**Finding the strain along [010] under uniaxial stress at which LuYSi2O7 (C2) reaches a target band gap**

Calculations with PBE in CP2K 2026.2 are used to find the strain along [010] under uniaxial stress at which the band gap of LuYSi2O7 (C2) equals 4.75 eV to within 0.01 eV. Within this work, runs are possible at 0, +0.75, +1.5 and +2.25 % and at no other settings.

A first run is made at 0 % and gives 4.78 eV. A value that is too high at an end of the range leaves just one direction to go. So the search moves to +1.5 %. This run gives 4.71 eV. The last two runs, joined by a straight line, place the target at about +0.64 %. At +0.75 %, the nearest setting to that, the result is 4.75 eV. The tolerance is satisfied at this point, which concludes the search.